### The biaxial strain in its plane at which AlPN2 (single layer) reaches the film height I was after

At which biaxial strain in its plane does the film height of AlPN2 (single layer) come to 3.605 Å, within 0.008 Å? I tried to answer this with PBE calculations in ABINIT. The settings available to me were limited to -0.8, 0, +0.8 and +1.6 %.

My first run, at 0 %, gives 3.579 Å. The result is too low, and I do not yet know which way to turn. At +0.8 %, I get 3.542 Å. A straight line through the last two runs reaches the target at about -0.56 %. The nearest setting available is -0.8 %, and it gives 3.619 Å. In the end no setting did the job. -0.8 % and 0 % are neighbours in the range, and the target of 3.605 Å lies between their results, but neither lands within the tolerance. The closer of the two is -0.8 %, with 3.619 Å. A straight line between them would reach the target at about -0.52 %.